**Selecting one of the crystals of space group Pnma that contain oxygen by its minimum direct gap**

Among 12 crystals of space group Pnma that contain oxygen, I looked for one with a minimum direct gap of 3.3 eV (within 0.2 eV), calculating candidates one by one with PBE in GPAW 26.7.0. These values refer to structures relaxed beforehand with PBEsol. For guidance, the table gives the known mean atomic mass of every candidate.

```json
[
  {"candidate": "GaHO2", "mean atomic mass (u)": 26},
  {"candidate": "Li2HClO", "mean atomic mass (u)": 13},
  {"candidate": "CdSnO3", "mean atomic mass (u)": 56},
  {"candidate": "TiO2", "mean atomic mass (u)": 27},
  {"candidate": "Al2SiO5", "mean atomic mass (u)": 20},
  {"candidate": "CaTiO3", "mean atomic mass (u)": 27},
  {"candidate": "KSbO3", "mean atomic mass (u)": 42},
  {"candidate": "ZnIn2O4", "mean atomic mass (u)": 51},
  {"candidate": "SnTeO4", "mean atomic mass (u)": 52},
  {"candidate": "ScAlO3", "mean atomic mass (u)": 24},
  {"candidate": "V2PbO6", "mean atomic mass (u)": 45},
  {"candidate": "Al2SnO5", "mean atomic mass (u)": 32}
]
```

The choice of the next candidate is guided by earlier results for crystals of space group Pnma that contain oxygen, in which a higher mean atomic mass mostly coincided with a smaller minimum direct gap.

1. Starting with CdSnO3, the result is 0.9 eV.
2. Since the result is below the target, I chose a crystal with a lower mean atomic mass, namely KSbO3 (42 u), which gave 0.2 eV.
3. Contrary to the expected trend, KSbO3 took the result further from the target. The mean atomic mass alone does not decide the outcome. Since the result is below the target, I chose a crystal with a lower mean atomic mass, namely Al2SiO5 (20 u), which gave 5.4 eV.
4. Since the result is above the target, I chose a crystal with a higher mean atomic mass, namely Al2SnO5 (32 u), which gave 2.7 eV.
5. That is too low, so the next candidate should have a lower mean atomic mass: TiO2, at 27 u. It gave 3.4 eV.

That matches the target of 3.3 eV, so this crystal is the one looked for.